Which of 11 crystals that contain germanium has a Debye temperature of 342.2 K, within 20.0 K? To answer this, r2SCAN calculations in the unnamed plane-wave code were run for one candidate at a time.

Earlier calculations had already given the mean nearest-neighbour distance for every candidate. These values are shown in the table.

| candidate | structure | mean nearest-neighbour distance (Å) |
|---|---|---|
| Cs2GePbI6 | Fm-3m | 3.262 |
| ZrTiNi2Ge2 | P-4m2 | 2.475 |
| SiGe2SnO8 | Pm | 1.859 |
| NiSiGe | P4/mmm | 2.374 |
| IrGe | C2/m | 2.498 |
| Hf3Ge | Pm-3n | 2.788 |
| ZnCu2GeTe4 | I-42m | 2.580 |
| ThGeO4 | I4_1/amd | 1.857 |
| Si3Ge | C2/m | 2.365 |
| Ge2SeS3 | R-3m | 2.445 |
| GeSnO4 | P-42_1m | 1.919 |

For crystals that contain germanium, earlier results indicated that the Debye temperature was mostly lower when the mean nearest-neighbour distance was larger. Candidates were picked on that basis.

The search began with Cs2GePbI6, which gave 133.3 K.

Since the value fell short of the target, Hf3Ge was chosen for its smaller mean nearest-neighbour distance of 2.788 Å. Its result was 246.3 K.

A straight line through the two latest results set the target near a mean nearest-neighbour distance of 2.386 Å, so NiSiGe, at 2.374 Å, was calculated next. It gave 363.4 K.

A linear estimate from the last two results placed the target near a mean nearest-neighbour distance of 2.449 Å. The closest candidate left was Ge2SeS3, at 2.445 Å, which gave 341.4 K.

This crystal met the target, so the search stopped here.